We ask at which strain along [001] under uniaxial stress the volume per atom of MgPbO2 (P4/nmm) reaches 17.03 Å³, within 0.02 Å³. We answer this with LDA calculations in SIESTA. Calculations are available only at -1.6, -0.8, 0, +0.8 and +1.6 %.

We begin with 0 %, which gives 17.26 Å³. The result to date is too high. The next step follows from the fact that stretching a crystal usually gives it more volume. Setting -1.6 % gives 17.03 Å³. With this result inside the tolerance, the search stops.